### Effect of pressure on the Debye temperature of C (diamond)

Target: a Debye temperature of 2235.7 K for C (diamond), within 1.0 K. Setting varied: pressure. Method: PBEsol in Quantum ESPRESSO. The data set covers 0, 2, 4, 6 and 8 GPa and no other settings.

We start at 4 GPa. This gives 2243.1 K. Too high. A single run gives no direction, so we try 2 GPa. The result is 2235.7 K. The result is within the tolerance, so no further run is needed.